# Picking one of the crystals of space group Pnma by its transverse speed of sound

Task: among 16 crystals of space group Pnma, locate one whose transverse speed of sound lies within 0.100 km/s of 4.750 km/s. Each candidate gets its own PET-OMAD-S calculation in UPET. Each candidate comes with a known mean atomic mass, as follows:

\begin{tabular}{lr}
\hline
candidate & mean atomic mass (u) \\
\hline
CaF2 & 26 \\
Ta2C3 & 80 \\
TiSi & 38 \\
PdSi & 67 \\
ZrO2 & 41 \\
ZrPdSi & 75 \\
PbCl2 & 93 \\
TlAgTe & 147 \\
IrGe & 132 \\
BaH2 & 46 \\
ZrPtSi & 105 \\
TiPtSi & 90 \\
TiB & 29 \\
TaPdSi & 105 \\
HfPtSi & 134 \\
TiCu & 56 \\
\hline
\end{tabular}

Among crystals of space group Pnma, a higher mean atomic mass mostly goes with a lower transverse speed of sound, according to earlier results. The search uses this to pick candidates.

Starting candidate TiCu. Result: 2.636 km/s.

The result lies below the target. Next is TiB, whose mean atomic mass is lower (29 u), and it yields 5.904 km/s.

From the last two results, a straight line places the target at a mean atomic mass of about 39 u. TiSi, with 38 u, lies closest and yields 4.717 km/s.

This is the crystal we want, and the search ends.